The search seeks, among 17 crystals of space group R-3m that contain oxygen, one with a Fermi velocity of 2.378 ×10⁵ m/s to within 0.200 ×10⁵ m/s, calculating each candidate in turn with LDA in SIESTA 5.4.2. The candidates, with their known mean atomic mass:

| candidate | mean atomic mass (u) |
|---|---|
| Fe2SeO | 51.7 |
| Hf2BO | 95.9 |
| Hf2NO | 96.7 |
| Hf2SiO | 100.3 |
| CuPdO2 | 50.5 |
| VSnO2 | 50.4 |
| ZnCoO2 | 39.1 |
| MgCoO2 | 28.8 |
| CuO2 | 31.8 |
| Ni2SeO | 53.1 |
| Zr2NO | 53.1 |
| CoPdO2 | 49.3 |
| MgCrO2 | 27.1 |
| TiCuO2 | 35.9 |
| VPbO2 | 72.5 |
| AgAuO2 | 84.2 |
| CoPtO2 | 71.5 |

In earlier results for crystals of space group R-3m that contain oxygen, those with a higher mean atomic mass mostly showed a higher Fermi velocity. Candidates are chosen with this in mind.

The first candidate, CoPtO2, gives a Fermi velocity of 6.114 ×10⁵ m/s. The value is too high. MgCrO2 is calculated next, because its mean atomic mass of 27.1 u is lower. The result is 2.527 ×10⁵ m/s. This crystal is therefore the one sought, and the search ends.